Pb2TeS (R-3m): volume per atom against share of Te replaced by Se

We search for the share of Te replaced by Se that brings the volume per atom of Pb2TeS (R-3m) to 29.46 Å³. The tolerance is 0.10 Å³. All runs use PET-OMAD-S in UPET 0.3.1. The runs are limited to 0, 33.3, 66.7 and 100 %.

At 33.3 %, the first run yields 28.65 Å³. This lies below the target. A second run at 66.7 % should show which way to go. It yields 27.87 Å³. That step was in the wrong direction. A run on the other side, at 0 %, gives 29.43 Å³. The tolerance is met, so the search ends. It took three runs in total.